Identifying one of the crystals that contain gallium with a specified effective electron mass

The task is to find which of 11 crystals that contain gallium has an effective electron mass of 0.329 mₑ, within 0.010 mₑ. The effective electron mass is calculated for one candidate at a time with LDA in GPAW 26.7.0. All calculations start from geometries relaxed with PBE.

The minimum direct gap of each candidate is known from earlier calculations and is listed below.

| candidate | minimum direct gap (eV) |
|---|---|
| AlGa2As2P (P3m1) | 0.63 |
| Al2Ga2AsP3 (Cm) | 1.10 |
| YAl3Ga2N6 (Cm) | 2.67 |
| ScAlGaN3 (P3m1) | 1.95 |
| AlGa2N3 (P3m1) | 2.32 |
| ScAlGa2O6 (Cm) | 2.68 |
| AlGa5P6 (P3m1) | 1.25 |
| Ga2CdTe4 (I-4) | 0.87 |
| GaAuGeSe4 (I-4) | 0.42 |
| Al2GaAs2P (P3m1) | 1.11 |
| Ga5InP6 (Cm) | 0.91 |

In earlier work on crystals that contain gallium, crystals with a larger minimum direct gap have mostly shown a larger effective electron mass. The next candidate is chosen with this in mind. The first calculation, for Al2Ga2AsP3, yielded 0.129 mₑ. The result falls short of the target. The next candidate is therefore AlGa2N3, whose minimum direct gap is larger at 2.32 eV. Its result was 0.201 mₑ. Too low. Following the rule of thumb, ScAlGa2O6 was chosen next for its larger minimum direct gap of 2.68 eV, and it gave 0.334 mₑ. The result matches the target of 0.329 mₑ, so this is the crystal that was looked for. The search took three runs.